### Screening films with (10-10) faces for a target surface energy

Goal: find one of 9 films with (10-10) faces with a surface energy of 1.1 J/m², within 0.1 J/m². Candidates are calculated one by one with PET-OMAD-S in UPET 0.3.1. Earlier calculations provide the mean nearest-neighbour distance for all candidates, as listed here.

\begin{tabular}{lrrr}
\hline
candidate & crystal structure & film & mean nearest-neighbour distance (Å) \\
\hline
CuAuSn2(10-10) & P-3m1 & 14.7 Å & 2.6395 \\
HfNbAlC(10-10) & P-3m1 & 11.1 Å & 2.3247 \\
NaS(10-10) & P-62m & 17.6 Å & 2.4630 \\
BaAu5(10-10) & P6/mmm & 12.0 Å & 2.8237 \\
PdIr5(10-10) & P-3m1 & 9.4 Å & 2.6286 \\
ZrTi2N3(10-10) & P-3m1 & 8.0 Å & 2.0190 \\
Al5GaN6(10-10) & P31m & 14.1 Å & 1.8653 \\
LiMg2(10-10) & P-3m1 & 10.9 Å & 3.0424 \\
Zr3HfNb2C3N3(10-10) & P31m & 4.8 Å & 2.0624 \\
\hline
\end{tabular}

Earlier results for films with (10-10) faces show that those with a larger mean nearest-neighbour distance mostly have a lower surface energy. This guides the choice.

First we calculate HfNbAlC(10-10). The surface energy is 2.6 J/m². Too high. We pick a candidate with a larger mean nearest-neighbour distance, BaAu5(10-10) (2.8237 Å). The result is 1.1 J/m². This crystal is the match. The search took two runs.